**Search among crystals that contain silicon for a specified volume per atom**

The question addressed here is which of 10 crystals that contain silicon reaches a volume per atom of 36.2 Å³, with a tolerance of 0.9 Å³. It is answered by calculating the volume per atom with PBE in VASP 6.6.1, candidate by candidate.

The mean atomic mass of each candidate is already known and is listed below.

| candidate | mean atomic mass (u) |
|---|---|
| SiBi2Te5 (Cmcm) | 135.51 |
| ZrSi3 (Fm-3m) | 43.87 |
| Si2Sn (CdI2 type) | 58.29 |
| Si7B (P-4m2) | 25.93 |
| NbSiN3 (Cm) | 32.60 |
| Ba3Si2 (P-3m1) | 93.63 |
| Lu4SiF (P4/mmm) | 124.49 |
| Ni3Si (P-6m2) | 51.04 |
| TaSi5 (P6/mmm) | 53.56 |
| Si4S (C2/m) | 28.88 |

Among crystals that contain silicon, earlier results indicate that a higher mean atomic mass mostly goes with a larger volume per atom. The choice of candidates follows this trend.

Si4S is taken as the starting candidate, and its volume per atom is found to be 17.1 Å³. Too low. The search turns to Lu4SiF, whose mean atomic mass of 124.49 u is higher, and finds 24.1 Å³. This lies below the target. With its higher mean atomic mass of 135.51 u, SiBi2Te5 is calculated next and gives 36.6 Å³. This lies within the tolerance around the target of 36.2 Å³, so this crystal is the one sought. The search required three runs.